We have 12 crystals that contain tantalum and want the one whose density of states near the Fermi level is 1.13 states/eV per atom, give or take 0.04 states/eV per atom. Each candidate is calculated separately with PBE in VASP.

For each candidate, the volume per atom is known from earlier work. The table lists them.

```
candidate,volume per atom (Å³)
TaMoC2 (P4/mmm),10.8
Ta2WCN2 (Amm2),11.5
TaW2Si6 (C222),13.9
Ta3Nb2Ru5 (P2/m),16.0
Ta6SnPb (Pm-3),19.1
Ta3Ru5W2 (P2/m),15.6
TaMoB2 (R-3m),11.6
TaFeN2 (P-6m2),10.3
ZrTaSiC (R3m),15.1
TiTa (Cmmm),17.7
TaWSi2 (P4/mmm),16.5
Ta3Nb3Pb2 (R32),19.4
```

Looking at earlier results for crystals that contain tantalum, the ones with a larger volume per atom mostly show a higher density of states near the Fermi level, so the volume per atom serves as a guide in the choice.

For TaW2Si6, the first one tried, the density of states near the Fermi level is 0.25 states/eV per atom.

The result is below the target, so I moved to a crystal with a larger volume per atom, namely Ta3Nb3Pb2 (19.4 Å³). That gives 1.13 states/eV per atom.

So this crystal is the one, found after two runs.